To find a crystal with a band gap of 2.23 eV (tolerance 0.10 eV) among 15 films with (11-20) faces, we calculated candidates individually with HSE06 in VASP 6.6.1.

Below, the candidates are listed together with their mean nearest-neighbour distance, taken from earlier calculations.

| candidate | crystal structure | film | mean nearest-neighbour distance (Å) |
|---|---|---|---|
| SrZn2P2(11-20) | P-3m1 | 4.0 Å | 2.48 |
| GaBN2(11-20) | P3m1 | 4.3 Å | 1.58 |
| MgS(11-20) | wurtzite | 10.1 Å | 2.40 |
| AlBN2(11-20) | R3m | 8.5 Å | 1.59 |
| ScBN2(11-20) | P3m1 | 4.6 Å | 1.62 |
| AlCdAsSe(11-20) | R3m | 4.1 Å | 2.43 |
| SrGeTeO6(11-20) | P312 | 10.2 Å | 1.92 |
| Ge2TeSe(11-20) | R3m | 4.1 Å | 2.62 |
| ZnAlAsSe(11-20) | R3m | 6.0 Å | 2.41 |
| MgSnPbSe3(11-20) | P3m1 | 6.2 Å | 2.64 |
| ZnAlSbTe(11-20) | R3m | 8.7 Å | 2.63 |
| AlBPN(11-20) | P3m1 | 9.5 Å | 1.71 |
| GaSiO3(11-20) | P-31m | 7.0 Å | 1.74 |
| KZnP(11-20) | P6_3/mmc | 8.1 Å | 2.57 |
| Sc2SeC(11-20) | R3m | 5.6 Å | 2.21 |

The choice of the next candidate was based on earlier results for films with (11-20) faces, in which a larger mean nearest-neighbour distance mostly accompanies a smaller band gap.

With MgS(11-20) as the first candidate, the band gap is 4.51 eV.

Next, MgSnPbSe3(11-20) was chosen for its larger mean nearest-neighbour distance of 2.64 Å, since the previous value was too high. It yields 0.95 eV.

From the last two results, a straight line meets the target at a mean nearest-neighbour distance of roughly 2.55 Å. Among those left, KZnP(11-20) is nearest with 2.57 Å, and its result is 2.07 eV.

Being too low, the value calls for a smaller mean nearest-neighbour distance. For SrZn2P2(11-20), with 2.48 Å, the result is 2.19 eV.

Since its value matches the target of 2.23 eV within the tolerance, this crystal is the one that was looked for.